The density of Zr3HfO8 (Pmm2) depends on the biaxial strain in the (100) plane. Target: 6.93 g/cm³, tolerance 0.01 g/cm³. Each run is a PET-OMat-S calculation in UPET 0.3.1. Results can be obtained only for 0, +0.8, +1.6 and +2.4 %.

At 0 %, the first calculation gives 6.99 g/cm³. The value so far is too high. Since stretching a crystal usually lowers its density, the next setting is +1.6 %. It gives 6.86 g/cm³.

By a straight line through the last two results, the target lies at about +0.74 %. Closest setting: +0.8 %. It gives 6.92 g/cm³. This falls within the tolerance, and the search is done.

Run log, in chronological order:

| strain (%) | density (g/cm³) |
|---|---|
| 0 | 6.99 |
| 1.6 | 6.86 |
| 0.8 | 6.92 |